**Searching antimony-doped crystals that contain oxygen for a chosen substitution energy**

Which of 12 antimony-doped crystals that contain oxygen had a substitution energy of 6.278 eV, within 0.300 eV? The substitution energy was calculated for one candidate at a time with PBEsol in Quantum ESPRESSO. Earlier calculations had already given the change in volume per atom of each candidate, as listed below.

| candidate | crystal structure | defect | change in volume (%) |
|---|---|---|---|
| SiGeSn2O8 | Cmmm | Sb-doped, cell of 48 atoms | 2.55 |
| ZrTiPb2O6 | P4mm | Sb-doped, cell of 30 atoms | 0.46 |
| MgZnO2 | P4/mmm | Sb-doped, cell of 32 atoms | 6.06 |
| Mg2ZnO3 | P-3m1 | Sb-doped, +1.2% biaxial strain in the (0001) plane, cell of 24 atoms | 4.48 |
| Zn2SiO4 | I-42d | Sb-doped, cell of 28 atoms | 5.14 |
| MgZn2O3 | P-3m1 | Sb-doped, +3% biaxial strain in the (0001) plane, cell of 24 atoms | 3.97 |
| La2SeO2 | P-3m1 | Sb-doped, cell of 30 atoms | 1.76 |
| ZrSO | P2_13 | Sb-doped, cell of 24 atoms | 2.28 |
| CrO2 | P4_2/mnm | Sb-doped, cell of 24 atoms | 3.90 |
| CdSnO3 | R32 | Sb-doped, cell of 30 atoms | 0.94 |
| Ba2TaBiO6 | R-3 | Sb-doped, cell of 40 atoms | -0.17 |
| BaRuO3 | P6_3/mmc | Sb-doped, cell of 40 atoms | 2.04 |

For antimony-doped crystals that contain oxygen, earlier results suggested that a larger change in volume per atom usually meant a higher substitution energy, so the search followed that lead.

Sb-doped MgZnO2 was calculated first. Its substitution energy came to 6.900 eV.

The value was too high, pointing to a smaller change in volume per atom. The next candidate, Sb-doped Zn2SiO4 with 5.14 %, gave 6.210 eV.

This was the crystal in question, since its value lay within the tolerance of the target.